### In search of the right pressure: the volume per atom of AlB3N4 (P-6m2)

Using PBE+D3(BJ) in VASP, I looked for the pressure at which the volume per atom of AlB3N4 (P-6m2) equals 9.1 Å³ to within 0.1 Å³. The settings available to me were limited to 0, 2, 4, 6 and 8 GPa.

My first run, at 0 GPa, gives 10.3 Å³. So far the value was too high. It is well established that pressure lowers the volume per atom, so the next setting to try was 2 GPa, and it gave 9.7 Å³. Fitting a straight line to the last two runs points to about 4.0 GPa. The nearest setting, 4 GPa, gives 9.4 Å³. The linear estimate from the last two runs is about 6.0 GPa. The nearest setting I can use is 6 GPa, which gives 9.1 Å³. That is close enough to the target of 9.1 Å³, so the search ends after four runs.